This brief records a search among 14 crystals of three elements for a band gap of 2.4 eV (tolerance 0.1 eV). Each candidate is calculated in turn with CP2K at the PBE+D4 level. All calculations start from geometries previously relaxed with PBEsol. The mean atomic mass of each candidate is already known and is listed below.

```
candidate          mean atomic mass (u)
MgZn3S4 (Pm)                         44
SrCaGa8 (Cmmm)                       69
AlIn2P3 (Cm)                         58
CsGaSe3 (P2_1/c)                     88
AlGa2P3 (I-4m2)                      43
Zn3HgTe4 (Amm2)                     113
GaInN2 (Pmc2_1)                      53
BaCu2S2 (I4/mmm)                     66
Ca2GaSb (Amm2)                       68
BiSbS3 (Cc)                          85
Cd3Hg2Te5 (I-4m2)                   138
In5Te3S2 (I4/mmm)                   102
Zn2SiO4 (Pbam)                       32
Al3Ga5N8 (Cm)                        34
```

Earlier results for crystals of three elements show that those with a higher mean atomic mass mostly have a smaller band gap. This relation guides the choice of the next candidate.

The first candidate is BaCu2S2, with a band gap of 0.3 eV. The result is too low, so a crystal with a lower mean atomic mass is taken next: Zn2SiO4, with a mean atomic mass of 32 u. It gives 2.4 eV. This crystal therefore meets the requirement, and the search concludes after two runs.